**Adjustment of the share of Ni replaced by Ag for a chosen linear thermal expansion coefficient at 300 K of MgNiSb (half-Heusler)**

To find the share of Ni replaced by Ag that gives MgNiSb (half-Heusler) a linear thermal expansion coefficient at 300 K of 13.89 ×10⁻⁶/K within 0.20 ×10⁻⁶/K, I ran a series of PBEsol calculations with VASP. I could run the calculations only at the following settings: 0, 25, 50, 75 and 100 %.

At 100 %, the first calculation yielded 16.18 ×10⁻⁶/K. At the extreme setting used first, the result came out too high. This left settings on one side only, and the following run, at 50 %, gave 14.41 ×10⁻⁶/K. According to a linear estimate, the target lies at about 35 %. The run at 25 %, as close to this as the settings allow, gave 13.86 ×10⁻⁶/K. This meets the target: at 25 %, the value is 13.86 ×10⁻⁶/K. The search took three runs.